Finding the biaxial strain in the (0001) plane that gives Zr2MoN3 (P-3m1) a chosen strain normal to the plane

Let me now determine at which biaxial strain in the (0001) plane the strain normal to the plane of Zr2MoN3 (P-3m1) equals 1.1 % to within 0.2 %. I calculate it with PET-OMAD-S, running UPET 0.3.1. Runs are possible at -2, -1, +1 and +2 %, and at no other settings.

At +1 % I obtain −0.8 %.
I have a value that is too low. Because a crystal that is stretched in a plane usually gets thinner across it, the next setting to try is −2 %, and it yields 2.6 %.
From a straight line through the two latest points I estimate about −0.7 %. So I run at −1 %, the nearest setting available, and find 1.1 %.
That is within the tolerance, so I stop here.

The table below lists all the runs I have just described, in the order in which I made them.

<table>
<tr><th>strain (%)</th><th>normal strain (%)</th></tr>
<tr><td>1</td><td>−0.8</td></tr>
<tr><td>−2</td><td>2.6</td></tr>
<tr><td>−1</td><td>1.1</td></tr>
</table>